# Screening crystals of space group P3m1 for a given volume per atom

A volume per atom of 18.84 Å³, within 0.50 Å³, is sought among 12 crystals of space group P3m1. Candidates are calculated one after another with vdW-DF-cx in SIESTA 5.4.2.

The mean atomic mass is already available for each candidate. It is shown in the table.

```
candidate     mean atomic mass (u)
PtMoTeSe3                   109.26
MgZn2Hg3O6                   71.07
TiPt4Te6Se4                 127.31
W4Te3S5                     106.54
ZrSi3Ge2C2                   43.10
MgCdSeS                      61.94
Al3SbN2                      38.45
CoPb2TeSe2                  126.48
BiSbTe                      152.78
Zr2TiTa2Se10                 92.13
Al3CoNiIr                    65.13
AlGaSbN                      58.12
```

Earlier results for crystals of space group P3m1 suggest a rule. A higher mean atomic mass mostly comes with a larger volume per atom. Candidates were chosen with this in mind.

The first candidate is BiSbTe. Its volume per atom is 33.53 Å³. This exceeds the target. MgCdSeS is chosen next, since its mean atomic mass of 61.94 u is lower. The result is 25.79 Å³. This lies above the target. A lower mean atomic mass is needed. Al3SbN2 has 38.45 u and gives 15.52 Å³. A straight line through the last two results puts the target at a mean atomic mass of about 46.04 u. Of the remaining candidates, ZrSi3Ge2C2 comes nearest, with 43.10 u. It gives 15.28 Å³. The value for ZrSi3Ge2C2 moved away from the target, against expectation. The mean atomic mass is therefore not the whole story. The search goes on. To bring the result up, we take a crystal with a higher mean atomic mass, namely AlGaSbN at 58.12 u. Its result is 18.63 Å³. The value for AlGaSbN is 18.63 Å³, which meets the target of 18.84 Å³. Five runs were needed.